**Adjustment of biaxial strain in the (0001) plane to obtain a prescribed mean nearest-neighbour distance for HfTa2NbN4 (P-6m2)**

This section describes a search for the biaxial strain in the (0001) plane that brings the mean nearest-neighbour distance of HfTa2NbN4 (P-6m2) to 2.238 Å, with a tolerance of 0.001 Å. All runs use PET-OMat-S in UPET. No setting other than 0, +1.2, +2.4 and +3.6 % can be used in a run.

A first calculation at 0 % yields 2.219 Å. So far the result is too low. It is known that stretching a crystal usually moves its atoms apart. The search is therefore moved to +1.2 %, and 2.228 Å is obtained. The last two runs are joined by a straight line, which meets the target at roughly +2.5 %. A run at +2.4 %, the nearest available setting, yields 2.238 Å. The target is thereby met within the tolerance, so no further runs are made.